**The longitudinal speed of sound of crystals that contain nitrogen: a search for a target value**

The task is to find, among 9 crystals that contain nitrogen, one whose longitudinal speed of sound equals 6.733 km/s within 0.100 km/s. Calculations with PET-MAD-S 1.6 in UPET are done one candidate at a time. The mean atomic mass requires no new calculation. The table shows it for every candidate.

| candidate | structure | mean atomic mass (u) |
|---|---|---|
| Hf3MoN4 | Cmmm | 85.93 |
| NbVN2 | Pmm2 | 42.97 |
| TiVCN | P4/mmm | 31.21 |
| YScIn2N4 | P3m1 | 52.44 |
| Ca6AsPN2 | Pmn2_1 | 37.44 |
| LiScNCl | R3m | 25.34 |
| Au4IN | I-4m2 | 154.80 |
| Mg4SiGe3N8 | P1 | 28.45 |
| MgCd2C3N6 | C2/m | 30.77 |

Earlier results suggest a rule that holds for crystals that contain nitrogen. Where the mean atomic mass is higher, the longitudinal speed of sound is mostly lower. We follow this rule in choosing candidates.

The starting candidate is Hf3MoN4. The value obtained is 5.469 km/s. The result lies below the target. We therefore turn to a crystal with a lower mean atomic mass: YScIn2N4, at 52.44 u. Its value is 5.506 km/s. Too low. We move to a lower mean atomic mass and select LiScNCl, with 25.34 u. There the value is 6.711 km/s. The result matches the target of 6.733 km/s. This crystal is the one sought.